How the biaxial strain in the (11-20) plane sets the in-plane stress of AlGaAsP (R3m)

Calculations with PBEsol, run in VASP, are used to find the biaxial strain in the (11-20) plane that brings the in-plane stress of AlGaAsP (R3m) to 0.913 GPa, allowing 0.200 GPa either way. Any answer has to come from a short list, since runs are available at -1, -0.5, +0.5 and +1 % and nowhere in between.

The opening run is made at +1 % and returns 1.626 GPa. Because more stretching needs more tensile stress, a value that is too high points towards −0.5 %. Running that setting yields −0.813 GPa.

A linear estimate from the last two runs points to roughly +0.56 %, so the next run is at +0.5 %, the nearest available, giving 0.828 GPa. Close enough to the target of 0.913 GPa, that result ends the search.